Among 9 crystals that contain zinc, the aim was an effective electron mass of 0.55 mₑ to within 0.02 mₑ. Each candidate was calculated in turn with rVV10 in the unnamed plane-wave code.

The band gap of each candidate was known from earlier calculations:

| candidate | structure | band gap (eV) |
|---|---|---|
| Zn3SnTeSe3 | Pm | 0.657 |
| ZnSn3O4 | Pmm2 | 0.717 |
| ZnH10C10I4N2 | P2_1/c | 1.094 |
| Zn2Al2Se5 | P-3m1 | 0.364 |
| ZnCdC2N4 | P-3m1 | 2.072 |
| ZnPbTe2 | P3m1 | 0.334 |
| ZnCN2 | R-3m | 1.942 |
| ZnGe2H6 | P2_1/c | 2.346 |
| ZnGeO2 | P2_1/m | 1.038 |

In earlier results for crystals that contain zinc, the effective electron mass was mostly larger when the band gap was larger. The candidates were chosen with this in mind. For the first candidate, ZnGeO2, the effective electron mass came out as 0.58 mₑ. This was too high, so the next candidate had a smaller band gap: ZnSn3O4, at 0.717 eV. It gave 0.55 mₑ. This crystal was the one sought, which ended the search.